The question is which biaxial strain in the (110) plane brings the volume per atom of WO3 (ReO3 type) to 13.6 Å³, with a tolerance of 0.1 Å³. It is answered with PBEsol calculations in Quantum ESPRESSO. Only the following settings can be computed: -1, 0, +1 and +2 %.

The search begins at 0 %, which gives 13.8 Å³.

The value so far is too high. Since stretching a crystal usually gives it more volume, the next setting is -1 %, which gives 13.6 Å³. This is within the tolerance, and the search ends here.